Solution: picking one of the crystals that contain platinum with a set density of states at the Fermi level

The task is to find, among 13 crystals that contain platinum, one with a density of states at the Fermi level of 0.668 states/eV per atom within 0.020 states/eV per atom. Each candidate is calculated in turn with PBEsol in the unnamed plane-wave code. Given data: the mean nearest-neighbour distance of every candidate, taken from earlier calculations.

```
candidate    structure  mean nearest-neighbour distance (Å)
CoNiPt2Si4          Pm                                 2.31
NiPt2IrSi4          Pm                                 2.37
EuAlPtGe2         Imm2                                 2.59
Co3Pt3Mo2         Pmmm                                 2.59
PtO2            rutile                                 1.98
PdPtSiGe        Pmn2_1                                 2.46
Pd3PtGe2Sn2         Pm                                 2.57
EuZn2AlPt         Imm2                                 2.64
LaYPt4Sn4         P4mm                                 2.76
LaYPt4Ge4         P4mm                                 2.63
V2Pd3PtGe2          Pm                                 2.59
EuAlGa2Pt         Imm2                                 2.61
CoPtSiGe        Pmn2_1                                 2.34
```

Among crystals that contain platinum, a larger mean nearest-neighbour distance has mostly gone with a higher density of states at the Fermi level in earlier results, so the search uses this as a guide. Starting with CoPtSiGe, the result is 0.185 states/eV per atom. Since the value is too low, the search moves to a larger mean nearest-neighbour distance. The choice is EuZn2AlPt (2.64 Å), which gives 0.721 states/eV per atom. Next comes EuAlGa2Pt, whose mean nearest-neighbour distance of 2.61 Å is nearest to 2.61 Å, where a straight line through the last two results reaches the target. It gives 0.681 states/eV per atom. Since this result meets the target within the tolerance, this crystal is the answer.